I wanted to find the biaxial strain in the (001) plane at which LaN (rock salt) has a volume per atom of 18.77 Å³ (tolerance 0.03 Å³), so I ran VASP with PBEsol+SOC at several settings. Runs are possible only at 0, +1, +2 and +3 %.

At 0 %, the first result was 18.05 Å³. The last result was too low, and since stretching a crystal usually gives it more volume, +1 % was the sensible next setting. That run gave 18.28 Å³. A straight line through the last two runs reaches the target at about +3.1 %. The nearest setting I could use was +3 %, and it gave 18.75 Å³. Close enough to the target, so I stopped here.

I have put all of these runs in a table below, in the order they were done.

| strain (%) | volume per atom (Å³) |
|---|---|
| 0 | 18.05 |
| 1 | 18.28 |
| 3 | 18.75 |